Finding the biaxial strain in the (110) plane that gives NaW7 (P-4m2) the wanted in-plane stress

For NaW7 (P-4m2), we search for the biaxial strain in the (110) plane that gives an in-plane stress of -11.963 GPa within 1.000 GPa, calculating each setting with PET-OMAD-S in UPET. Keep in mind that calculations are available only at -3, -1.5, +1.5 and +3 %, so the answer has to be one of these settings.

The first run, at -1.5 %, gives -5.321 GPa. So far the result is too high. Recall that more stretching needs more tensile stress. Following that, we try -3 % next and obtain -11.599 GPa. That is within the tolerance, which ends the search after two runs.